### Tuning the density of Al3NiW (I4mm) through the pressure

At which pressure does Al3NiW (I4mm) reach a density of 8.02 g/cm³, within 0.02 g/cm³? This is answered with PBE calculations in VASP. Only the settings 0, 2.5, 5, 7.5 and 10 GPa are available for calculation.

The first run, at 0 GPa, gives 7.55 g/cm³. The search has so far given a value that is too low. We used the fact that pressure raises the density to choose the next setting. That setting is 2.5 GPa. The result is 7.67 g/cm³.

From a straight line through the last two results, the target lies at about 9.8 GPa. The next run is at 10 GPa and gives 8.01 g/cm³. The target is met within the tolerance. The search ends with this run.